For MgHfTiO5 (Amm2), the biaxial strain in the (100) plane is varied until the volume per atom reaches 11.96 Å³ within 0.02 Å³. Each run is a PBEsol calculation in the unnamed plane-wave code. The data set covers -3, -2, -1 and 0 % and no intermediate settings.

A first calculation at 0 % yields 12.26 Å³. It is known that stretching a crystal usually gives it more volume. With the current value too high, the next setting is −2 %, and it gives 11.96 Å³. This is within the tolerance, so the search ends here.